Screening of crystals that contain gallium for mean nearest-neighbour distance

Which of 12 crystals that contain gallium has a mean nearest-neighbour distance of 1.921 Å, within 0.030 Å? The mean nearest-neighbour distance is calculated for one candidate at a time with r2SCAN in the unnamed plane-wave code. The mean atomic mass of each candidate is already known:

```
candidate     structure  mean atomic mass (u)
Ga2TeSeS             Cc                  75.6
GaCu2Ag4Sn         Amm2                  93.4
YSc8Ga2InN12       C2/m                  36.3
ZnGa2SiO6        P4/mmm                  32.9
ZnGaAu            P-62m                 110.7
AlGa2In2As5       I-4m2                  77.1
AlGaCu2S4           I-4                  44.0
AlGaCu2Se2S2         C2                  55.7
Ga2InAs3           Imm2                  79.8
AlGaInN3             Cm                  42.3
Ga2SbN              R3m                  68.8
GaSn          NiAs type                  94.2
```

In earlier results for crystals that contain gallium, those with a higher mean atomic mass mostly showed a larger mean nearest-neighbour distance. Candidates are chosen with this in mind.

The first candidate, GaCu2Ag4Sn, gives a mean nearest-neighbour distance of 2.764 Å. To lower the result, ZnGa2SiO6, with a lower mean atomic mass of 32.9 u, is calculated next: 1.914 Å. This crystal meets the criterion, and the search concludes after two runs.